A target minimum direct gap among crystals that contain tellurium

Among 11 crystals that contain tellurium, we look for one with a minimum direct gap of 2.04 eV, to within 0.08 eV. Candidates are calculated one after another with r2SCAN in GPAW 26.7.0. The geometries come from an earlier relaxation with PBEsol. The following table lists the mean atomic mass of the candidates, which is known beforehand.

```
candidate   structure  mean atomic mass (u)
Mg6TeSe3S2       P3m1                 47.87
Mg3TeSeS         Imm2                 51.92
Cs2TeI3Cl3        R3m                 97.83
Y3CuTeSeS3        P-6                 70.33
Na2Te3           Cmce                 85.76
Zn3TeSeS         P3m1                 72.46
KCuTe        P6_3/mmc                 76.75
Al2HgTe4          I-4                109.28
MgZn5Te6         Pmm2                 93.07
Mg6Te5Se           Cm                 71.90
Si3TeO8            C2                 28.32
```

Among crystals that contain tellurium, a higher mean atomic mass has mostly gone with a smaller minimum direct gap in earlier results. The search uses this as a guide. For Na2Te3, the first candidate, the calculated minimum direct gap is 0.86 eV. Too low. Next is a crystal with a lower mean atomic mass, namely Mg6TeSe3S2 (47.87 u), which gives 2.05 eV. This crystal meets the target 2.04 eV within the tolerance, so it is the one sought. The search ends after two runs.